**Target shear modulus for ZnCu (CsCl type), varying the pressure**

The question is at which pressure the shear modulus of ZnCu (CsCl type) comes to 43.4 GPa, within 0.4 GPa. It is settled by PBEsol calculations run in VASP 6.6.1. Runs are possible only at 0, 2.5, 5 and 10 GPa.

Starting at 0 GPa: 39.2 GPa.

The first run used an extreme setting and gave a value that is too low, so only settings on one side remain. Next is 2.5 GPa, which gives 41.3 GPa.

Following a straight line through the last two runs, about 5.0 GPa should hit the target. At 5 GPa, the nearest setting available, the result is 43.3 GPa.

Close enough to 43.4 GPa, and the search stops here.